I looked for the strain along [111] under uniaxial stress at which the uniaxial stress of CsPbBr3 (cubic perovskite) reaches -0.148 GPa, within 0.020 GPa, by calculating it with PW91 in GPAW. Only -1.6, -0.8, +0.8 and +1.6 % can be used as settings.

A first run at -0.8 % results in -0.095 GPa.

At this point the result was too high. It is known that more stretching needs more tensile stress, so the next run used -1.6 % and gave -0.191 GPa.

The neighbouring settings -1.6 % and -0.8 % give results on either side of the target of -0.148 GPa, and no setting between them is available. Neither result lies within the tolerance. The closest is -1.6 %, with -0.191 GPa, and a straight line through both results meets the target near -1.24 %.